The density of Na (hcp) as a function of share of Na replaced by Li

At which share of Na replaced by Li does the density of Na (hcp) come to 1.005 g/cm³, within 0.020 g/cm³? I answered this with r2SCAN calculations in GPAW. The available settings are 0, 33.3, 83.3 and 100 %. No runs are possible between or beyond these values.

I began with a run at 33.3 % and got 0.910 g/cm³. The value is too low, and one run alone does not show the direction. A second run at 0 % gave 1.011 g/cm³. Since this lies within the tolerance, no further runs were needed. The search took two runs in total. Between the runs, an interpolation puts the exact value of 1.005 g/cm³ at about 2.0 %.